We seek the share of Hg replaced by Mg at which the lattice parameter c of Cd2Hg8TeSeS8 (Pm) reaches 17.275 Å within 0.030 Å, using calculations with PBEsol in VASP. Computations were restricted to 0, 37.5, 62.5, 75 and 100 %.

The calculation at 0 % comes first and gives 17.432 Å. The first run used an extreme setting and gave a value above the target, so only settings on one side remain. The next is 37.5 %, which gives 17.277 Å. This is within tolerance: 37.5 % gives 17.277 Å, found in two runs.